This search looks among 14 films that contain indium for an ionisation energy of 5.51 eV within 0.07 eV. Candidates are taken one by one, and each is calculated with PBEsol in Quantum ESPRESSO.

The following table collects the band gap of the candidates, as obtained in earlier calculations.

| candidate | crystal structure | film | band gap (eV) |
|---|---|---|---|
| Sc2InN3(010) | Immm | 9.1 Å | 1.144 |
| AlGaInP3(010) | Imm2 | 4.0 Å | 1.669 |
| AlGaInAs3(010) | Cm | 4.1 Å | 1.622 |
| Ga2InP3(010) | Imm2 | 11.8 Å | 0.817 |
| AlInO3(010) | Cc | 6.1 Å | 2.119 |
| GaIn4As4P(100) | I-4m2 | 8.4 Å | 0.869 |
| Ga3In2As4P(11-20) | R3m | 6.1 Å | 0.321 |
| In2Se3(110) | Imm2 | 3.9 Å | 1.712 |
| InCuSe2(11-20) | P3m1 | 8.1 Å | 0.687 |
| GaIn4AsP4(010) | Cm | 8.2 Å | 1.180 |
| Al2GaInN4(11-20) | P3m1 | 6.5 Å | 1.406 |
| Na3In2CoO6(010) | C2/m | 14.1 Å | 0.475 |
| AlInCdO4(11-20) | R3m | 5.0 Å | 1.001 |
| Li2In2S3O(11-20) | – | 8 Å, O at the surface | 2.404 |

Among films that contain indium, a larger band gap has mostly gone with a higher ionisation energy in earlier results. This guides which candidate to try next.

1. We start with GaIn4As4P(100), which gives 4.93 eV.
2. This is too low, so we move to a crystal with a larger band gap: Al2GaInN4(11-20), with 1.406 eV. It gives 5.57 eV.

The result is within the tolerance, so this is the crystal we were looking for.